The question was which pressure brings the lattice parameter a of TaSi5Ge6 (P-4m2) to 3.8867 Å, give or take 0.0080 Å. I answered it with PET-OMat-S runs in UPET 0.3.1. Keep in mind that the settings are limited to 0, 2, 4 and 6 GPa.

I started at 0 GPa. That gave 3.9428 Å. So far the value is too high. Since pressure usually shortens the lattice parameters, the next setting should be 2 GPa. It gives 3.9015 Å.

Still short of the target, though the direction was right. I tried 4 GPa next. The result was 3.8638 Å. Neither 2 GPa nor 4 GPa is within the tolerance, though 3.8867 Å lies between their results. They are neighbours, so nothing is left to try. The nearer one is 2 GPa, at 3.9015 Å. A linear estimate gives about 2.8 GPa.